Goal: among 10 crystals of space group P4/mmm that contain tin, find one whose longitudinal speed of sound is 3.3 km/s within 0.1 km/s. Method: PBEsol calculations in the unnamed code, one candidate after another. Earlier calculations give the mean nearest-neighbour distance of each candidate, as listed below.

```
candidate   mean nearest-neighbour distance (Å)
SnSF2                                     2.173
Sn3PbSeS3                                 2.918
Sn3PbSe2S2                                2.942
Ba2ZrSnO6                                 2.237
KLaSn2O6                                  2.183
CoCuSn4                                   2.683
InAuSn2                                   3.169
SrTi2SnO6                                 2.107
GeSnPb2Se4                                2.978
Ba2SnPbO6                                 2.247
```

For crystals of space group P4/mmm that contain tin, earlier results give a useful rule: when the mean nearest-neighbour distance is larger, the longitudinal speed of sound is mostly lower. The choice below follows this rule.

The first candidate is SnSF2. Its longitudinal speed of sound comes out as 5.3 km/s. This is too high, so the next candidate should have a larger mean nearest-neighbour distance. We take CoCuSn4, whose mean nearest-neighbour distance is 2.683 Å. It gives 4.1 km/s. From the last two results, a straight line points to a mean nearest-neighbour distance near 3.023 Å. GeSnPb2Se4 is nearest among those left, with 2.978 Å, and gives 3.7 km/s. To lower the result, we choose a larger mean nearest-neighbour distance. The candidate InAuSn2 (3.169 Å) gives 2.8 km/s. No crystal was found. To see why the search stops, compare two facts. First, the results so far and the search rule require a mean nearest-neighbour distance between 2.978 Å and 3.169 Å. Second, none of the candidates not yet tried lies in that range. The result nearest to the range was 3.7 km/s, for GeSnPb2Se4.